The question here is at which strain along [0001] under uniaxial stress the density of CaMg2Bi2 (P-3m1) reaches 5.606 g/cm³, within 0.007 g/cm³. We answer it with PBEsol calculations in GPAW. The settings we can run are -1.5, 0, +1.5 and +3 %, and those are the only ones available to us.

Starting at 0 %, we get 5.706 g/cm³.
The result is too high. It helps to recall that stretching a crystal usually lowers its density. Following that, we try +3 %, which gives 5.607 g/cm³.
That is within the tolerance, and the search stops after two runs.